# Pressure needed for a given volume per atom in MoTeO6 (P4/mbm)

Which pressure gives MoTeO6 (P4/mbm) a volume per atom of 12.41 Å³, within 0.07 Å³? Runs with PBEsol in GPAW settle it. The available settings are 0, 5, 10, 15 and 20 GPa, and no others can be run.

The search starts at 15 GPa, with a result of 11.72 Å³. 10 GPa comes next, because pressure lowers the volume per atom and the value so far is too low. It gives 12.01 Å³. A straight line through the two latest runs points to about 3.1 GPa. The run at 5 GPa, closest to it, gives 12.38 Å³. The result lies within the tolerance, so no further run is needed.